The task is to find the strain along [001] under uniaxial stress at which the mean nearest-neighbour distance of Sc2Al2InN5 (I4/mmm) reaches 2.015 Å, within 0.002 Å. PBEsol calculations in VASP 6.6.1 provide the answer. We can run calculations only at -2, -1, 0, +1 and +2 %.

A first calculation at 0 % returns 2.034 Å. The current result is too high, and stretching a crystal usually moves its atoms apart. The search therefore tries -2 % next and obtains 2.014 Å. That meets the target of 2.015 Å within the tolerance, and the search stops. Between the calculated points, the value reaches exactly 2.015 Å at roughly -1.90 %.